We want the lattice parameter c of ZrSnPb2O6 (I4/m) to be 8.348 Å, within 0.008 Å. The question is which pressure gives this. Calculations with SevenNet-0 in SevenNet 0.13.0 answer it. Calculations are available only at 0, 4, 8 and 16 GPa.

The first setting is 0 GPa. The value there is 8.395 Å.

The value so far is too high. We know that pressure usually shortens the lattice parameters. So the next setting is 4 GPa, on the side this points to. It gives 8.348 Å.

This is within the tolerance, so the search ends.